### Which of the crystals that contain carbon has the wanted minimum direct gap

Calculations in the unnamed plane-wave code with HSEsol give the minimum direct gap of one candidate at a time. The search covers 9 crystals that contain carbon. The target is 3.4 eV, within 0.2 eV. The structures were relaxed beforehand with PBEsol, a different method. We already have the mean atomic mass for all candidates:

```
candidate  structure  mean atomic mass (u)
Sn2CO6            C2                 38.38
Ge2CO6            C2                 28.14
Ti3CO8           R3m                 23.63
Si4SnC5        I-4m2                 29.11
SiC           P6_3mc                 20.05
Si2CO6            C2                 18.24
TiSiC2           R3m                 24.99
HfSiC2        P6_3mc                 57.65
VGaC2             Cm                 36.17
```

Among crystals that contain carbon, a higher mean atomic mass mostly goes with a smaller minimum direct gap. Earlier results show this. We use it to pick the next candidate.

For Si2CO6, the first candidate, the calculation gives 8.3 eV.

Above target, so the search turns to a higher mean atomic mass. Sn2CO6 has 38.38 u and gives 3.4 eV.

That is close enough to 3.4 eV. The search ends after two runs.